The aim is to find, among 14 crystals of space group R-3m, one with a maximum atomic spin moment of 2.521 μB within 0.090 μB. Candidates are calculated one after the other with PW91 in FLEUR. The crystal structures were relaxed beforehand with PBEsol.

For each candidate, the density of states near the Fermi level from earlier calculations is given in the table.

```
candidate  DOS within 0.2 eV of the Fermi level (states/eV per atom)
In2Fe3Mo3                                                      0.975
Fe3Pd                                                          0.902
FePt                                                           0.744
FeNi                                                           0.885
NiPt                                                           1.402
Fe2NiPt                                                        0.874
Fe2SeO                                                         0.851
FeCu                                                           0.885
CoCu5                                                          0.965
FePd                                                           0.826
Fe2NiCu                                                        0.848
Mn3CuO4                                                        0.481
Al2Fe3Mo3                                                      0.686
Ni3Pd                                                          1.562
```

Among crystals of space group R-3m, a higher density of states near the Fermi level has mostly gone with a smaller maximum atomic spin moment in earlier results, and the search uses this as a guide.

1. The first candidate is Fe2NiPt, with a maximum atomic spin moment of 2.729 μB.
2. This lies above the target. With its higher density of states near the Fermi level of 0.965 states/eV per atom, CoCu5 is calculated next and gives 1.444 μB.
3. The result falls short of the target. The next candidate therefore has a lower density of states near the Fermi level: FeNi (0.885 states/eV per atom), which gives 2.469 μB.

This result lies within the tolerance, so this crystal is the one looked for.